Using PBE in CP2K, we look for the pressure that brings the lattice parameter a of LaTaSe4 (Cmc2_1) to 5.061 Å, within 0.001 Å. Any answer must be taken from the settings that can actually be run, which are 0, 0.5, 1 and 1.5 GPa.

The search begins with a run at 0 GPa, giving 5.050 Å. The first run used the setting at one end of the range, and its value came out too low. That leaves only the settings on one side, so 0.5 GPa is tried next. It gives 5.055 Å.

From a straight line through the last two runs, the target should lie near 1.10 GPa. A run at 1 GPa, the nearest setting on offer, gives 5.059 Å. Right direction, not far enough: the next run goes on to 1.5 GPa and gives 5.065 Å. Between the neighbouring settings 1 GPa and 1.5 GPa the result crosses 5.061 Å, but neither run is within the tolerance, so no available setting will do. The closest result is 5.059 Å, from 1 GPa. A linear estimate places the target at about 1.17 GPa.

For reference, all runs are set out here in chronological order.

| pressure (GPa) | a (Å) |
|---|---|
| 0 | 5.050 |
| 0.5 | 5.055 |
| 1 | 5.059 |
| 1.5 | 5.065 |